### Finding the biaxial strain in the (0001) plane that gives Si3Ge (R3m) a chosen in-plane stress

Calculations with PBEsol in GPAW 26.7.0 seek the biaxial strain in the (0001) plane at which the in-plane stress of Si3Ge (R3m) equals 1.61 GPa, within 0.30 GPa. Calculations are available only at -1.5, -0.75, +0.75 and +1.5 %.

The first run is made at −1.5 %. The result is −3.24 GPa. The last result was too low. In general, more stretching needs more tensile stress. This led to +0.75 % as the next setting, with a result of 1.50 GPa. This is close enough to the target. The search took two runs in all.